Among 16 crystals of space group I-42m, one is sought whose mean nearest-neighbour distance equals 2.138 Å to within 0.020 Å. Candidates are calculated one by one with MACE-MPA-0 in MACE.

The table gives the known mean atomic mass for every candidate.

| candidate | mean atomic mass (u) |
|---|---|
| KPb2BiO6 | 75.8 |
| KLaSn2O6 | 51.1 |
| Mg2AlAgS4 | 39.0 |
| LiLaSn2O6 | 47.9 |
| ZrNb2GeO8 | 39.8 |
| MnIn2AgS4 | 65.1 |
| ZnAu2GeS4 | 82.5 |
| KScZr2O6 | 36.2 |
| NaScHf2O6 | 52.1 |
| CaCu2GeTe4 | 93.8 |
| CaSn2PbO6 | 58.1 |
| Zr3SnO8 | 43.4 |
| LuScAl2O6 | 37.0 |
| MnCu2PbS4 | 64.7 |
| Cu2HgGeS4 | 66.1 |
| NaLaSn2O6 | 49.5 |

In earlier results for crystals of space group I-42m, the mean atomic mass and the mean nearest-neighbour distance mostly rise together: a higher mean atomic mass comes with a larger mean nearest-neighbour distance. The search uses this.

For the first candidate, LuScAl2O6, the calculated mean nearest-neighbour distance is 1.937 Å.

This is too low, so a crystal with a higher mean atomic mass is next: CaSn2PbO6, with 58.1 u. It gives 2.174 Å.

A straight line through the two most recent points reaches the target at a mean atomic mass of roughly 54.9 u. The nearest candidate left is NaScHf2O6, at 52.1 u, and its result is 2.143 Å.

This crystal is the one sought, and the search ends.